**Matching a wanted bulk modulus within crystals of space group Cm**

We search 10 crystals of space group Cm for a bulk modulus of 163.52 GPa, allowing 7.00 GPa. The bulk modulus of each candidate is computed separately with MACE-MPA-0 in MACE 0.3.16.

Earlier calculations give the volume per atom of each candidate:

\begin{tabular}{lr}
\hline
candidate & volume per atom (Å³) \\
\hline
Al3In2As3P2 & 24.436 \\
MgZn2CdSe4 & 26.182 \\
Sc3AlGaN5 & 10.559 \\
MgZnSe2 & 25.514 \\
Ba3SrI4O2 & 36.199 \\
AlInB4N6 & 8.063 \\
ZnPb3Se2S2 & 32.958 \\
Si11Ge2SnC2 & 18.592 \\
CoNiPdRuSi8 & 14.403 \\
Cu2GeSe3 & 22.385 \\
\hline
\end{tabular}

For crystals of space group Cm, earlier results link a larger volume per atom to a lower bulk modulus in most cases. Candidates are picked with this in mind.

1. First, ZnPb3Se2S2: the result is 17.94 GPa.
2. The result falls short of the target. We move to a smaller volume per atom and take CoNiPdRuSi8 (14.403 Å³), which yields 160.39 GPa.

This is within the tolerance, so this crystal is the one sought.